We search among 10 crystals that contain scandium for one with a static permittivity of 13.0. A difference of 3.0 is allowed. Each candidate is calculated in turn with PBEsol in VASP. The band gap of every candidate is known from earlier calculations. Here they are.

```
candidate          band gap (eV)
ScAlGaInN4 (Pm)            1.799
YScSi2O7 (C2)              4.720
ScCuS2 (P3m1)              0.764
ScAl2N3 (Immm)             1.260
ScAlIn2N4 (P2/m)           0.927
Sc5AlN6 (R32)              0.551
ScGaO3 (R3m)               2.060
ScSbO4 (I4_1/amd)          2.036
ScBiO3 (P3m1)              1.342
SrSc2TiO6 (Imm2)           2.760
```

We choose the next candidate with a rule from earlier results. For crystals that contain scandium, the static permittivity is mostly lower when the band gap is larger.

We start with ScAlIn2N4. The result is 41.9.

This is too high. So we pick a crystal with a larger band gap: ScSbO4, with 2.036 eV. It gives 22.0.

The straight line through the last two results reaches the target at a band gap of about 2.538 eV, and SrSc2TiO6 (2.760 eV) is closest among those left. It gives 22.1.

Against the rule of thumb, SrSc2TiO6 takes us away from the target. The band gap is not the only factor. The search continues. We are above the target, so we move to a larger band gap and take YScSi2O7 (4.720 eV). The result is 10.1.

So this is the crystal we were looking for.